We sought the pressure at which the minimum direct gap of BaF2 (fluorite) reaches 9.912 eV within 0.020 eV, using G0W0@PBEsol calculations in VASP. Prior to these calculations, the geometries were relaxed with PBEsol. Calculations are available only at the following settings: 0, 2, 4, 6 and 8 GPa.

At 6 GPa, the calculation gives 10.261 eV. This lies above the target. A second run at 2 GPa, needed to determine the direction of change, yields 10.048 eV. A linear estimate from the last two results places the target near -0.6 GPa. At the closest available setting, 0 GPa, we obtain 9.918 eV. This lies within the tolerance of the target value, and the search therefore stops here.